To find which of 11 crystals that contain lead reaches a longitudinal speed of sound of 3.377 km/s within 0.100 km/s, candidates are calculated in turn with r2SCAN in VASP. Previous calculations supply the mean nearest-neighbour distance of all candidates, as shown in the table below.

```json
[
  {"candidate": "CsPbBr3 (cubic perovskite)", "mean nearest-neighbour distance (Å)": 3.204},
  {"candidate": "PbAs2O6 (P-31m)", "mean nearest-neighbour distance (Å)": 1.921},
  {"candidate": "CaPb3 (Cu3Au type)", "mean nearest-neighbour distance (Å)": 3.482},
  {"candidate": "CdPbAs2 (I-42d)", "mean nearest-neighbour distance (Å)": 2.677},
  {"candidate": "CdPb2Se3 (P-3m1)", "mean nearest-neighbour distance (Å)": 2.975},
  {"candidate": "IrPb (NiAs type)", "mean nearest-neighbour distance (Å)": 2.782},
  {"candidate": "Si3Pb (P-4m2)", "mean nearest-neighbour distance (Å)": 2.464},
  {"candidate": "PbSbAsO6 (P312)", "mean nearest-neighbour distance (Å)": 1.947},
  {"candidate": "Si2Pb (P3m1)", "mean nearest-neighbour distance (Å)": 2.517},
  {"candidate": "CuPbPF (P4/mmm)", "mean nearest-neighbour distance (Å)": 2.292},
  {"candidate": "CsPbI3 (P4/mbm)", "mean nearest-neighbour distance (Å)": 3.356}
]
```

Previous work on crystals that contain lead indicates that a larger mean nearest-neighbour distance usually accompanies a lower longitudinal speed of sound. This relation helps decide which candidate to try next. We begin with PbSbAsO6, for which the calculation gives 5.326 km/s. To bring the value down toward the target, we move to a larger mean nearest-neighbour distance with IrPb, whose mean nearest-neighbour distance is 2.782 Å. Its result is 3.700 km/s. Joining the last two results with a straight line points to a mean nearest-neighbour distance of about 2.948 Å. Among those still untried, CdPb2Se3 (2.975 Å) is nearest, and its result is 3.363 km/s. That value is close enough to the target of 3.377 km/s, so this crystal is the one sought.